This page records a search for the biaxial strain in the (001) plane that brings the in-plane stress of Al2O3 (C2/m) to -4.590 GPa (tolerance 0.500 GPa), using CHGNet 0.3.0 in the chgnet package. I have -1.6, -0.8, +0.8 and +1.6 % to choose from when setting up runs, and nothing in between.

The first run, at -0.8 %, gives -2.207 GPa. The result so far is too high. Since more stretching needs more tensile stress, I moved to -1.6 %, which gives -4.689 GPa. This meets the target of -4.590 GPa within the tolerance, and I stopped after two runs.